The task is to pick out, from 9 crystals of space group P3m1, a crystal whose band gap is 1.3 eV within 0.1 eV. Each candidate is calculated in turn with TASK, using GPAW. The structures used here come from an earlier relaxation with PBEsol, not with the method used for these values.

The mean atomic mass of each candidate is already known and is listed below.

| candidate | mean atomic mass (u) |
|---|---|
| AlIn2As3 | 80.23 |
| Al5GaN6 | 24.06 |
| AlInP2 | 50.94 |
| ZnCdHgS3 | 79.09 |
| Sc2GaN3 | 33.61 |
| Hg2TeSe | 151.94 |
| SnPbSeS | 109.24 |
| Cd6Te2SeS3 | 92.07 |
| Cd2SeS | 83.96 |

Among crystals of space group P3m1, a higher mean atomic mass has mostly gone with a smaller band gap in earlier results. That helped decide which candidate to try.

The first candidate was Al5GaN6, with a band gap of 4.9 eV. The result lies above the target. The next candidate was SnPbSeS, with a higher mean atomic mass of 109.24 u, and it gave 0.2 eV. From the two latest results, a straight line suggests a mean atomic mass of roughly 89.30 u. Among the remaining candidates, Cd6Te2SeS3 is closest with 92.07 u. Its result was 1.3 eV. That matches the target of 1.3 eV within the tolerance, so this is the crystal I was looking for. It took three runs to find it.